Screening crystals of space group R-3m for a target basal-plane lattice thermal conductivity at 300 K

Goal: one of 10 crystals of space group R-3m with a basal-plane lattice thermal conductivity at 300 K of 2.33 W/(m K), within 0.30 W/(m K). Candidates are calculated singly with PBEsol in VASP 6.6.1. The transverse speed of sound of each candidate is known from earlier calculations and is listed below.

| candidate | transverse speed of sound (km/s) |
|---|---|
| Y2ScAlN4 | 4.67 |
| YTlS2 | 2.23 |
| Sr2PI | 2.17 |
| Y2ScInN4 | 4.17 |
| KLaO2 | 2.82 |
| KScO2 | 4.35 |
| GaSb | 2.28 |
| Sr2IN | 2.36 |
| KYO2 | 3.58 |
| YScAl2N4 | 5.16 |

Among crystals of space group R-3m, a higher transverse speed of sound has mostly gone with a higher basal-plane lattice thermal conductivity at 300 K in earlier results, and this guides my choice.

I start with Y2ScAlN4, which gives 7.29 W/(m K). That is too high, so I take a crystal with a lower transverse speed of sound next: KLaO2, whose transverse speed of sound is 2.82 km/s. It gives 5.99 W/(m K). Above the target. A crystal with a lower transverse speed of sound comes next, Sr2PI with 2.17 km/s, giving 2.08 W/(m K). This is the crystal I was looking for, so the search ends here.